Using PBE in the unnamed code, we search for the pressure at which the volume per atom of WSi2 (I4/mmm) equals 13.59 Å³, give or take 0.04 Å³. Since calculations could be done at -2, -1, 0, 1.8, 4.2, 18, 30, 45 and 60 GPa only, the question must be answered among these values.

The first run, at 0 GPa, gives 13.68 Å³. The value so far is too high. Since pressure lowers the volume per atom, the next setting to try is 18 GPa, which gives 12.74 Å³. The linear estimate from the last two runs is about 1.7 GPa. The nearest setting we can use is 1.8 GPa, giving 13.57 Å³. This is within the tolerance, so the search ends here.